# Ionisation energy across films with (11-20) faces that contain selenium: locating a wanted value

This search goes through 9 films with (11-20) faces that contain selenium to find one whose ionisation energy is 4.81 eV, within 0.05 eV. Candidates are run one at a time with PBE in GPAW 26.7.0. We start from the mean nearest-neighbour distance of the candidates, taken from earlier calculations and collected in the table below.

```
candidate          crystal structure                    film  mean nearest-neighbour distance (Å)
MgCdSe2(11-20)                  P3m1                   4.3 Å                               2.5441
HgCdSe2(11-20)                     –  9 Å, Se at the surface                               2.6323
Cd2SeS(11-20)                    R3m                   4.3 Å                               2.5108
GaCuSeS(11-20)                  P3m1                   5.9 Å                               2.3386
Pb2TeSe(11-20)                  R-3m                   4.5 Å                               2.9057
Ge2SnTeSe2(11-20)               P3m1                   4.1 Å                               2.6738
Zn3TeSeS(11-20)                 P3m1                   8.2 Å                               2.4015
GeSn2Te2Se(11-20)               P3m1                   8.7 Å                               2.8007
BaPbSeS(11-20)                   R3m                   4.5 Å                               2.7911
```

For films with (11-20) faces that contain selenium, earlier results suggest that the ionisation energy is mostly lower when the mean nearest-neighbour distance is larger. The choice of candidates follows this trend.

First up is HgCdSe2(11-20), with a result of 5.67 eV.

Too high, so we choose a larger mean nearest-neighbour distance. The next candidate is Pb2TeSe(11-20) (2.9057 Å), which gives 4.82 eV.

Since this matches 4.81 eV within the tolerance, the search ends with this crystal.